## Searching crystals of four elements for a chosen longitudinal speed of sound

A longitudinal speed of sound of 6.0 km/s, within 0.2 km/s, is wanted from one of 8 crystals of four elements. Calculations with SevenNet-0 in SevenNet test the candidates one after another. We already know the volumes per atom from earlier calculations. They are:

\begin{tabular}{lr}
\hline
candidate & volume per atom (Å³) \\
\hline
SiSbAsO7 (P6\_3) & 14.4 \\
KSrFe4As4 (C2/m) & 19.1 \\
YAl2GaO6 (R3) & 10.4 \\
BaAuSi2Ge (I4mm) & 22.0 \\
Cd7HgTe2S6 (P3m1) & 28.7 \\
SiGe2SnO8 (P2) & 9.8 \\
Al8NiCuIr2 (C222) & 15.4 \\
ZnGaAgSe3 (Cm) & 25.2 \\
\hline
\end{tabular}

In crystals of four elements, a larger volume per atom tends to come with a lower longitudinal speed of sound. Earlier results show this, and it steers the next pick.

1. ZnGaAgSe3 is tried first. Its longitudinal speed of sound is 3.6 km/s.
2. This lies below the target. We move to a smaller volume per atom and pick Al8NiCuIr2 (15.4 Å³). It gives 4.3 km/s.
3. That is too low. So we take a crystal with a smaller volume per atom: YAl2GaO6, at 10.4 Å³. It gives 7.5 km/s.
4. A straight line through the last two results puts the target at a volume per atom of about 12.7 Å³. The closest remaining candidate is SiSbAsO7, at 14.4 Å³. It gives 5.0 km/s.

No crystal was found. Judging by the results and the search rule, the wanted volume per atom lies between 10.4 Å³ and 14.4 Å³. Every untried candidate falls outside this window. The nearest value came from SiSbAsO7, with 5.0 km/s.